### Search among sheets that contain selenium for a specified electron affinity

From a set of 12 sheets that contain selenium, a crystal with an electron affinity of 5.19 eV (tolerance 0.06 eV) is sought. The calculations are carried out with PBE+D3 in PySCF 2.15.1, for one candidate at a time. The structural parameters on which these values rest were obtained in an earlier relaxation with PBE+D3(BJ). The following table lists the band gap of the candidates, taken from previous calculations.

```json
[
  {"candidate": "Sb4Se3S3", "form": "2 layers", "band gap (eV)": 0.91},
  {"candidate": "SnSe2", "form": "5 layers", "band gap (eV)": 0.48},
  {"candidate": "Bi2Se3", "form": "2 layers", "band gap (eV)": 0.52},
  {"candidate": "GaSe", "form": "2 layers", "band gap (eV)": 1.46},
  {"candidate": "GeSn2Se6", "form": "2 layers", "band gap (eV)": 0.26},
  {"candidate": "Ga2TeSe", "form": "2 layers", "band gap (eV)": 1.00},
  {"candidate": "Sb2Te2Se", "form": "single layer", "band gap (eV)": 0.71},
  {"candidate": "InSe", "form": "parallel, Se over Se", "band gap (eV)": 1.21},
  {"candidate": "BiSbTeSe2", "form": "turned 180°, Se over Te", "band gap (eV)": 0.65},
  {"candidate": "Sb4Te3Se3", "form": "2 layers", "band gap (eV)": 0.28},
  {"candidate": "GaInSeS", "form": "single layer", "band gap (eV)": 1.36},
  {"candidate": "HgSnSe2", "form": "4 layers", "band gap (eV)": 0.56}
]
```

In earlier results for sheets that contain selenium, those with a larger band gap have, for the most part, a smaller electron affinity. The selection of candidates takes this into account. Ga2TeSe is taken as the starting candidate, and its electron affinity is found to be 3.90 eV. Too low. The search turns to GeSn2Se6, whose band gap of 0.26 eV is smaller, and finds 5.52 eV. A straight line through the last two results puts the target at a band gap of about 0.41 eV. Among the remaining candidates, SnSe2 comes nearest, with 0.48 eV, and it gives 5.47 eV. With the value too high, Sb2Te2Se is chosen next for its larger band gap of 0.71 eV. The calculation returns 4.23 eV. The straight line defined by the last two results meets the target at a band gap of approximately 0.53 eV. The next calculation is therefore for Bi2Se3, whose band gap of 0.52 eV is the closest available, and it gives 5.18 eV. This crystal therefore meets the target of 5.19 eV within the tolerance and is the one sought.